**Biaxial strain in the (001) plane as a means of setting the in-plane stress of AlN (zinc blende)**

This entry records the search for the biaxial strain in the (001) plane at which the in-plane stress of AlN (zinc blende) reaches −4.846 GPa, within 0.400 GPa. Each run is a PBEsol calculation performed in VASP 6.6.1. Calculations are available only at the following settings: -1.6, -0.8, +0.8 and +1.6 %.

A first calculation at −0.8 % returns −2.257 GPa.

So far the result is too high. It is known that more stretching needs more tensile stress. The search therefore moves to −1.6 %, which yields −4.688 GPa.

This lies within the tolerance around the target of −4.846 GPa, and the search ends after two runs.